The task is to find the biaxial strain in the (100) plane that brings the density of ScTaGe2Pb2 (C2) to 9.98 g/cm³ within 0.03 g/cm³. To this end, calculations were performed with PBE in CP2K. Only the settings 0, +1.5, +3 and +4.5 % are open to calculation in the present work.

The initial run was made at +3 % and produced 9.78 g/cm³. Because stretching a crystal usually lowers its density, a value that is too low indicates which side of the range to pursue. The run at 0 % was chosen on that basis and yields 10.16 g/cm³. A linear estimate from the last two results places the target at about +1.4 %. The run was made at +1.5 %, the closest setting available, and yielded 9.96 g/cm³. The result is within the tolerance, so no further runs are required.